This section follows a search among 10 crystals of space group Cm for an effective electron mass of 0.32 mₑ, within 0.03 mₑ, in which the candidates are calculated one at a time with PBEsol in SIESTA. The crystal structures used here had been relaxed beforehand with r2SCAN. For each of the candidates, the band gap has been determined in previous calculations. The values are as follows.

```
candidate    band gap (eV)
Li4Nb4SO7             1.34
Y2ScAlN4              0.48
Y2ScInN4              0.84
Y3AlInN5              1.14
La2SiGeO7             4.27
Sc2Al3InN6            1.67
LuYO3                 3.73
AlGa3B2N6             2.88
ScAlGaIn3N6           1.08
NbGa2SbO8             2.32
```

Previous calculations on crystals of space group Cm indicate that the effective electron mass is mostly larger where the band gap is larger. This relation, limited to crystals of space group Cm, is used to choose the next candidate. We begin with Li4Nb4SO7, for which the calculation gives 2.11 mₑ. Since the result exceeds the target, we turn to a smaller band gap and take Y2ScAlN4, with 0.48 eV, which gives 0.27 mₑ. The last two results, read as a straight line, place the target at a band gap of about 0.50 eV. This points to Y2ScInN4, the nearest of the remaining candidates at 0.84 eV, which gives 0.36 mₑ. With the value of 0.36 mₑ for Y2ScInN4 as the nearest result, the search has reached its end. What has been computed so far, read together with the rule that shaped the search, requires a band gap between 0.48 eV and 0.84 eV. Among the candidates still untried, none has a band gap in that range.